### The minimum direct gap of crystals that contain zinc and a search for a target value

Which of 11 crystals that contain zinc has a minimum direct gap of 0.6 eV, within 0.1 eV? I calculate the minimum direct gap with LDA in Quantum ESPRESSO, one candidate at a time.

The table shows the formation energy of the candidates, taken from earlier calculations.

```
candidate         formation energy (eV/atom)
Zn3BeHg3S7 (R3m)                     −0.5857
Zn4TeSe2S (Amm2)                     −0.6056
V2ZnCdO7 (C2)                        −2.2366
Zn2HgS3 (P3m1)                       −0.6442
MgZnO2 (P4/mmm)                      −2.3373
MgZn5S6 (P3m1)                       −0.9885
Zn2Al3GaO8 (Cm)                      −2.6051
CdZnS2 (P-4m2)                       −0.7695
Sc2TiZnO6 (R3)                       −3.3286
ZnCdHgS3 (P3m1)                      −0.5706
MgZn3CdS5 (R3m)                      −0.9511
```

I choose the next candidate using a trend from earlier results: in crystals that contain zinc, a higher formation energy mostly comes with a smaller minimum direct gap.

For MgZnO2, the first crystal I calculate, the result is 3.2 eV. That is too high, so I turn to a crystal with a higher formation energy: ZnCdHgS3, whose formation energy is −0.5706 eV/atom. It gives 0.4 eV. A linear estimate based on the last two results points to a formation energy of about −0.6968 eV/atom. With −0.6442 eV/atom, Zn2HgS3 is the closest candidate left. It gives 0.6 eV. So this is the crystal the search was after, and I stop here.